# Which of the crystals that contain germanium has the wanted mean nearest-neighbour distance

Target: a mean nearest-neighbour distance of 2.8898 Å, within 0.0300 Å, among 11 crystals that contain germanium. Candidates are computed in turn with SevenNet-0 in SevenNet 0.13.0.

Each candidate's mean atomic mass is known beforehand and listed below.

```
candidate	mean atomic mass (u)
CoCuSiGe (Pmn2_1)	55.8
Si2GeN4 (R3m)	26.4
Ga2Cd3GeO8 (Cm)	48.4
Mn2Al2SiGe (P4mm)	44.1
Mn6GeSnC2 (P4/mmm)	54.5
Si5GeN8 (Pm)	23.2
Pt6SiGe2 (P-6)	149.3
SiGeSn2O8 (Immm)	38.8
Ge15C (Amm2)	68.8
Zn2GeSnAs4 (Ama2)	77.7
Ge3Te2Se (I4/mmm)	92.0
```

Earlier results for crystals that contain germanium show that a higher mean atomic mass mostly goes with a larger mean nearest-neighbour distance, which guides the choice.

First up is Mn2Al2SiGe, at 2.4536 Å.

The result is too low. Next comes Ge3Te2Se, whose mean atomic mass is higher (92.0 u). It gives 2.8719 Å.

This crystal fits the target, so the search stops here.